Using PBE in the unnamed code, we calculate the Debye temperature of 12 crystals of three elements one at a time until one comes to 181 K, within 10 K.

Earlier calculations give the following values of volume per atom for the candidates.

| candidate | structure | volume per atom (Å³) |
|---|---|---|
| Cd2TeSe | R3m | 32.9 |
| K6BiAs | P4/mmm | 38.0 |
| TaPO5 | P4/nmm | 12.3 |
| Al4AsP3 | Amm2 | 21.5 |
| InAgS2 | I-42d | 25.2 |
| Mo2P3F3 | Cmmm | 20.7 |
| GaInS3 | R3c | 20.8 |
| Y2InSn5 | I4/mmm | 26.2 |
| ZnCdO2 | P-4m2 | 14.4 |
| Hg2SnF6 | P-31m | 17.7 |
| PbTiO3 | cubic perovskite | 12.5 |
| MgMnO3 | R-3 | 9.9 |

Among crystals of three elements, a larger volume per atom has mostly gone together with a lower Debye temperature in earlier results, and we use this to choose. We calculate Al4AsP3 first and obtain 490 K. To bring the value down, we pick K6BiAs, whose volume per atom of 38.0 Å³ is larger. This yields 148 K. Since this falls short, we choose a candidate with a smaller volume per atom, namely Cd2TeSe (32.9 Å³). Its result is 167 K. A linear estimate based on the last two results suggests a volume per atom of about 29.1 Å³. We therefore calculate Y2InSn5, whose volume per atom of 26.2 Å³ is the nearest remaining, and find 186 K. Since the result lies within the tolerance, this is the crystal sought and no further candidates need checking.